Selecting one of the crystals of space group P-4m2 by its effective electron mass

One at a time, candidates from 11 crystals of space group P-4m2 are calculated with LDA in CP2K, until one shows an effective electron mass of 0.58 mₑ within 0.02 mₑ.

The candidates and their band gap, as found in earlier calculations, are as follows.

| candidate | band gap (eV) |
|---|---|
| CsKMgS2 | 1.9 |
| MgHgS2 | 1.0 |
| ZrTi3O8 | 2.0 |
| ZrSO | 1.2 |
| Zn6Te5Se | 1.2 |
| Zn6Te4SeS | 1.1 |
| CsKMgSe2 | 1.4 |
| CsKMgTe2 | 1.1 |
| In6AsP5 | 0.3 |
| Zn6Te3SeS2 | 0.9 |
| KNaZrN2 | 1.7 |

For crystals of space group P-4m2, earlier results suggest that the effective electron mass is mostly larger where the band gap is larger. The choice of candidates follows this trend.

For the first candidate, CsKMgS2, the result is 0.69 mₑ.

The result is above the target. The next candidate, CsKMgSe2, has a smaller band gap of 1.4 eV and gives 0.40 mₑ.

A linear estimate places the target at a band gap of about 1.7 eV. The nearest candidate still available is KNaZrN2, with 1.7 eV, and its result is 0.57 mₑ.

Since the value is within the tolerance, this crystal is the answer, and no further crystals need to be checked.